What share of Bi replaced by Sc gives BiSbTe2Se (single layer) the lattice parameter b we want?

We want the share of Bi replaced by Sc at which BiSbTe2Se (single layer) has a lattice parameter b of 7.469 Å, to within 0.010 Å, and we find it with PBE calculations in SIESTA. The choice is limited to the settings that can actually be calculated, namely 0, 25, 50, 75 and 100 %.

We start at 100 % and get 7.249 Å.

The opening run sat at one end of the range of settings, and its value was too low. With only one direction left to explore, we move to 50 %, which produces 7.339 Å.

This is closer, but not there yet. The next run goes further, to 25 %, and gives 7.429 Å.

That was a step the right way, but not a big enough one. At 0 %, further along, the result is 7.469 Å.

This meets the target of 7.469 Å within the tolerance, so no further runs are needed. In all, the search took four runs.